At what biaxial strain in the (110) plane does the minimum direct gap of GaAs (zinc blende) come to 0.197 eV, within 0.010 eV? To find out, we ran PBEsol calculations in GPAW 26.7.0 at several settings. Because runs can only be done at -2, -1, 0 and +1 %, the question has to be settled at one of these settings.

At 0 %, the first calculation yields 0.378 eV.

Because the result is too high and the trend is not yet known, a second calculation follows at +1 %, with 0.195 eV.

This meets the tolerance, and the search is finished.